Using PBEsol in Quantum ESPRESSO, I calculated the electron affinity for one candidate at a time, to find which of 12 films with (001) faces reaches 3.264 eV within 0.100 eV. The table below lists the mean nearest-neighbour distance of each candidate, as known from earlier calculations.

| candidate | crystal structure | film | mean nearest-neighbour distance (Å) |
|---|---|---|---|
| GeSnO4(001) | P2_1/c | 7.4 Å | 1.884 |
| ScTaO4(001) | C2/m | 13.0 Å | 1.930 |
| PbF2(001) | P4_12_12 | 8.0 Å | 2.247 |
| HfO2(001) | P2_1/c | 10.3 Å | 2.012 |
| Ag2CO3(001) | P2_1/m | 4.9 Å | 1.550 |
| GaN(001) | – | 8 Å, Ga at the surface | 2.089 |
| Ba2ZrO4(001) | I4/mmm | 6.7 Å | 2.308 |
| CsReN2F2(001) | C2/c | 6.1 Å | 1.979 |
| NaCl(001) | rock salt | 8.4 Å | 2.779 |
| MgTi2O5(001) | Cmcm | 10.0 Å | 1.840 |
| MnF2(001) | rutile | 6.6 Å | 1.989 |
| KCl(001) | rock salt | 12.4 Å | 3.101 |

For films with (001) faces, earlier results indicate that the electron affinity is mostly smaller where the mean nearest-neighbour distance is larger. The choice of candidates followed this.

The search began with CsReN2F2(001), which gave 3.691 eV.

That is too high, so I took a crystal with a larger mean nearest-neighbour distance next: HfO2(001), with a mean nearest-neighbour distance of 2.012 Å. It gave 3.326 eV.

The search can stop here, as this crystal matches the target value, 3.264 eV.